Among 12 crystals of space group R3m, the one with a minimum direct gap of 0.39 eV is to be found, to within 0.06 eV. The candidates are calculated one at a time in GPAW 26.7.0 with PBE. Before these calculations, the crystal structures had been relaxed with PBEsol. The mean atomic mass of each candidate is already known and is listed in the following table.

| candidate | mean atomic mass (u) |
|---|---|
| AlBP2 | 24.9 |
| MgHgTeSe | 107.9 |
| Zr2NiPtSn2 | 112.3 |
| MgZnTe2 | 86.2 |
| ZnSnSeS | 73.8 |
| InAgPt3O8 | 72.0 |
| GePbTeSe | 121.6 |
| SrPbNF | 82.0 |
| NaGaTeS | 63.1 |
| MgGa3InCdO8 | 42.0 |
| TiSi3O8 | 21.7 |
| GeSe | 75.8 |

Among crystals of space group R3m, a higher mean atomic mass has mostly been found together with a smaller minimum direct gap in earlier results. The search is guided by this rule.

The first candidate is Zr2NiPtSn2, for which a minimum direct gap of 1.05 eV is obtained. The result lies above the target. For this reason GePbTeSe is taken next, as its mean atomic mass is higher (121.6 u). A value of 0.43 eV is obtained. With this crystal the target is reached, so no further candidates need to be calculated.